We want the thickness of a film with (100) faces at which TiVGe2 (Imm2) has a density of states near the Fermi level of 0.873 states/eV per atom, with a tolerance of 0.008 states/eV per atom. Each run is a PBEsol calculation in the unnamed plane-wave code. For this question, the set of allowed settings is fixed: 4.8, 6.4, 8 and 9.5 Å.

We start at 9.5 Å. The result is 0.776 states/eV per atom. The result of the first run, made at the edge of the range of settings, was below the target. This leaves settings on one side only. Of these, 6.4 Å is run next, with the result 0.869 states/eV per atom. This result is within the tolerance, and the search ends after two runs.